Target bulk modulus within crystals of three elements

Task: among 14 crystals of three elements, find one with a bulk modulus of 187.59 GPa to within 9.00 GPa. Candidates are calculated one after another with PET-OMAD-S in UPET 0.3.1. For a start, here is the mean nearest-neighbour distance of each candidate from earlier calculations.

| candidate | structure | mean nearest-neighbour distance (Å) |
|---|---|---|
| Si2PbN4 | P2_1/m | 1.7857 |
| ScInCu2 | Heusler | 2.7350 |
| Rb4TiSe4 | P-43m | 2.8450 |
| VMo3C2 | Pc | 2.0508 |
| TaWMo3 | Cm | 2.7153 |
| RuMoGe2 | P2_1 | 2.4678 |
| Cd2PI | P3m1 | 2.5883 |
| Li2CdPt | F-43m | 2.7251 |
| Ga2PN | P-4m2 | 2.0965 |
| CuAu2Sn3 | P-3m1 | 2.6994 |
| Al8AsP7 | R3m | 2.3724 |
| LiZn2Ru | Heusler | 2.5656 |
| LuAlSn | Imma | 2.8891 |
| Ga3AlN4 | Pm | 1.9192 |

Earlier results for crystals of three elements show that those with a larger mean nearest-neighbour distance mostly have a lower bulk modulus, which helps pick the next candidate.

The first run is Li2CdPt, giving 73.96 GPa.

That falls short. Trying a smaller mean nearest-neighbour distance with Ga2PN (2.0965 Å) gives 114.29 GPa.

Too low, so we chose Ga3AlN4, with a smaller mean nearest-neighbour distance of 1.9192 Å. It gives 186.78 GPa.

This is the crystal we were looking for, found after three runs.